**Which of the crystals of four elements has the wanted longitudinal speed of sound**

Target: a longitudinal speed of sound of 5.1 km/s, within 0.2 km/s. The candidates are 12 crystals of four elements. We run MACE-MPA-0 calculations in MACE, one crystal after another. Each candidate comes with a known mean atomic mass, shown here.

| candidate | structure | mean atomic mass (u) |
|---|---|---|
| Si2GeSnO8 | P-1 | 31.3 |
| Ta2NbSi4Ge2 | C2 | 79.2 |
| Ca2TiRuO6 | P4/mmm | 32.5 |
| Sc2Ga3In3O12 | R3 | 41.8 |
| Ba2ZrTiS6 | Fm-3m | 60.6 |
| Mg2InTlH6 | P4/mmm | 37.4 |
| Ta2NbSiC2 | P-3m1 | 84.5 |
| Co2W2BP | Pmn2_1 | 87.9 |
| Al2InFe3Co6 | Immm | 57.5 |
| Al3BP2N2 | P-4m2 | 22.7 |
| AlHgNO | Pmma | 64.4 |
| Ni2PdPtGe4 | Pm | 88.7 |

Earlier results for crystals of four elements show a trend. Those with a higher mean atomic mass mostly have a lower longitudinal speed of sound. We use this to guide the choice. For Ca2TiRuO6, the first candidate, we get 7.7 km/s. Too high. We move to a higher mean atomic mass and try AlHgNO (64.4 u). The result is 4.4 km/s. The last two results suggest, by a straight line, a mean atomic mass of about 57.6 u. Among those left, Al2InFe3Co6 is nearest with 57.5 u. It yields 6.4 km/s. A straight line through the last two results puts the target at a mean atomic mass of about 62.0 u. Of the remaining candidates, Ba2ZrTiS6 comes nearest (60.6 u). It gives 5.1 km/s. This is the crystal the search was after. It took four runs to find it.